### Screening crystals that contain tin for a given band gap

To find a band gap of 1.079 eV, within 0.200 eV, among 12 crystals that contain tin, I ran HSE06 calculations in the unnamed code for one candidate after another. These values refer to structures relaxed beforehand with PBEsol. The candidates and their known mean atomic masses are as follows.

| candidate | structure | mean atomic mass (u) |
|---|---|---|
| Cu2HgSnS4 | I-4 | 71.8 |
| GeSnSb2Te5 | Cm | 119.2 |
| GeSnTe2 | R-3m | 111.6 |
| TiSnO4 | Cmmm | 38.4 |
| Sr3ZrRuSnO9 | P3m1 | 47.9 |
| Na4TiSnO6 | C2 | 29.5 |
| SrTi2SnO6 | Amm2 | 39.8 |
| Ba2TiSnO6 | Pmm2 | 53.7 |
| Sn2CN4 | Pm | 43.6 |
| BaSnP2O8 | C2/m | 37.2 |
| SiGeSnPbO8 | Imm2 | 46.2 |
| ZnSnO2 | P3m1 | 54.0 |

The choice of the next candidate is guided by earlier results for crystals that contain tin, in which a higher mean atomic mass mostly coincided with a smaller band gap.

The calculation for BaSnP2O8, the first candidate, gives 5.838 eV.

That is too high, so the next candidate should have a higher mean atomic mass: GeSnTe2, at 111.6 u. It gave 0.345 eV.

Too low, so Cu2HgSnS4 was next, as its mean atomic mass of 71.8 u is lower. The result was 0.620 eV.

The value is too low. Moving to a lower mean atomic mass, the next candidate was ZnSnO2, with 54.0 u, and it gave 0.335 eV.

This result for ZnSnO2 runs against the expected trend, so the mean atomic mass cannot be relied on entirely. Since the result is below the target, I chose a crystal with a lower mean atomic mass, namely Sn2CN4 (43.6 u), which gave 0.987 eV.

That matches the target of 1.079 eV, so this crystal is the one looked for.